Target: surface energy of 0.59 J/m², within 0.09 J/m², among 10 films with (010) faces. Method LDA, program CP2K 2026.2, one candidate per run.

For reference, the mean nearest-neighbour distance of each candidate, known from previous calculations, is tabulated here.

```
candidate,crystal structure,film,mean nearest-neighbour distance (Å)
La3Pb7(010),Cmmm,13.0 Å,3.30
Mo2C(010),Pbcn,12.1 Å,2.06
NaNO2(010),Imm2,10.8 Å,1.53
Ge2TeS(010),Cm,6.0 Å,2.47
Cd2HgTe2S(010),Imm2,8.9 Å,2.62
TiMo(010),Cmmm,9.3 Å,2.61
Ni2SiGe(010),P2_1/m,8.4 Å,2.24
ZnBi(010),Pbca,7.9 Å,2.65
TiMo2S4(010),C2/m,4.7 Å,2.32
Sc2GeTe3Se(010),Imm2,8.7 Å,2.67
```

In earlier results for films with (010) faces, the surface energy is mostly lower where the mean nearest-neighbour distance is larger. This was taken as a guide for the search among films with (010) faces.

The first candidate is Cd2HgTe2S(010). Its surface energy comes out as 0.31 J/m².

Since the result is too low, Ge2TeS(010) follows, its mean nearest-neighbour distance being smaller at 2.47 Å. It gives 0.51 J/m².

The crystal sought is therefore this one. No further candidates were examined.